We look for a crystal among 10 crystals with the zinc-blende structure whose effective hole mass is 0.056 mₑ, within 0.010 mₑ. The effective hole mass is calculated with WC, using FLEUR MaX-R8.1, for one candidate after the other. For the structure relaxation, PBEsol was used, which is not the method behind the values shown here. The minimum direct gap of each candidate is known from earlier calculations and is listed below.

| candidate | minimum direct gap (eV) |
|---|---|
| SiC | 4.476 |
| GaP | 1.774 |
| ZnO | 0.606 |
| ZnTe | 1.202 |
| ZnSe | 1.207 |
| GaAs | 0.363 |
| CdSe | 0.439 |
| BeS | 5.554 |
| BeSe | 4.245 |
| BP | 3.409 |

For crystals with the zinc-blende structure, a larger minimum direct gap has mostly gone together with a larger effective hole mass in earlier results, and this helps us decide which candidate to try.

For ZnO, the first candidate, the calculated effective hole mass is 0.341 mₑ.

Too high. The next choice is GaAs, with a smaller minimum direct gap of 0.363 eV, and it yields 0.057 mₑ.

This result meets the tolerance, so this crystal is the one we wanted.